We look for the biaxial strain in the (0001) plane at which SiC (wurtzite) has a strain normal to the plane of 0.13 %. A deviation of up to 0.03 % is accepted. The calculations use PBE in VASP 6.6.1. We can run calculations at the following settings only: -1.5, -0.75, +0.75 and +1.5 %.

The first setting tried is +0.75 %. The calculation gives -0.14 %. At this point the value is too low. The relevant fact is that a crystal that is stretched in a plane usually gets thinner across it. This points to -1.5 % as the next setting. The run gives 0.29 %.

By a linear estimate, the target lies at about -0.66 %. We take the nearest available setting, -0.75 %. The result is 0.14 %. The result lies within the tolerance. The search took three runs in total.